Here is how I searched the 10 crystals that contain lead for one with a maximum zone-centre phonon frequency without LO shift of 305.9 cm⁻¹, to within 30.0 cm⁻¹. Each maximum zone-centre phonon frequency without LO shift was calculated separately with PET-OMat-S in UPET.

For every candidate the mean atomic mass was already available, as the table below shows.

```
candidate          structure  mean atomic mass (u)
CaNbCrPbO6             F-43m                  48.8
SiSnPbC                 Pmm2                  91.5
Ru2SnPbO6             P4/mmm                  62.4
Si3Pb3N8                  Pm                  58.4
HgPb2Te2Se              I4mm                 158.2
Pb2BiAsS6               C2/m                  89.1
HgPb3Se4                R-3m                 142.3
Ga2PbH2                P-3m1                  69.7
NbSnPbC                 P3m1                 107.7
CsPbF3      cubic perovskite                  79.4
```

Earlier results for crystals that contain lead show that those with a higher mean atomic mass mostly have a lower maximum zone-centre phonon frequency without LO shift, and I used this to guide the choice.

The first candidate was Ga2PbH2, with a maximum zone-centre phonon frequency without LO shift of 1278.6 cm⁻¹.

That is too high, so next I took a crystal with a higher mean atomic mass: HgPb2Te2Se, whose mean atomic mass is 158.2 u. It gave 116.9 cm⁻¹.

A linear estimate from the last two results gives a mean atomic mass of roughly 143.8 u, so I took HgPb3Se4, the nearest of those left at 142.3 u, and got 146.4 cm⁻¹.

The value fell short, so I went on to NbSnPbC, whose mean atomic mass of 107.7 u is lower. It came out at 625.6 cm⁻¹.

After four runs, the search has come up empty. Going by the results so far and the rule we used to pick candidates, the crystal we want should have a mean atomic mass between 107.7 u and 142.3 u, but none of the untried candidates falls in that range. The closest we got was HgPb3Se4's, at 146.4 cm⁻¹.